It is to be determined at which biaxial strain in the (0001) plane the mean nearest-neighbour distance of ZrHf4Ta5Si6 (P3) reaches 2.6744 Å, within 0.0030 Å. This is answered by calculations with PBEsol in VASP. Runs are possible at the following settings only: 0, +1.2, +2.4 and +3.6 %.

At 0 %, a value of 2.6405 Å is obtained in the first run. The next setting is +2.4 %, since the value so far is too low and stretching a crystal usually moves its atoms apart. The run with +2.4 % returns 2.6749 Å.

This is within the tolerance around the target of 2.6744 Å, and the search is ended after two runs. For a result of exactly 2.6744 Å, interpolation between the runs gives a setting of approximately +2.37 %.